## The volume per atom of crystals that contain cobalt and the selection of a candidate

Which of 12 crystals that contain cobalt has a volume per atom of 10.1 Å³, within 0.2 Å³, is settled here by calculating the candidates one after another with PBE+U in VASP.

The following table gives the known mean atomic mass of every candidate.

```
candidate    structure  mean atomic mass (u)
Sr4Co2O7          Cmce                 44.64
CaCoP2O7           P-1                 24.81
CrCo3Ag3O8        R-3m                 45.36
Cs2SrCo2F8        R-3m                 47.95
CoGe2Pb2O7     P-42_1m                 60.88
LaCo2Bi2O7      Cmc2_1                 65.56
Sr2ScCoO5         Ima2                 39.90
NaMn4Co3O12       Im-3                 30.58
YCoTeO6          P-31c                 41.27
Co2OF3            Imma                 31.81
GdZn3Co8           R3m                 68.74
Na4Cr3CoO8        P2/m                 27.18
```

For crystals that contain cobalt, earlier results indicate that a higher mean atomic mass usually comes with a larger volume per atom. The search uses this as a guide.

1. With CoGe2Pb2O7 as the first candidate, the result is 15.9 Å³.
2. With the value too high, NaMn4Co3O12 follows, having a lower mean atomic mass of 30.58 u. It gives 10.0 Å³.

Here the tolerance is met, and this crystal is the one that was looked for.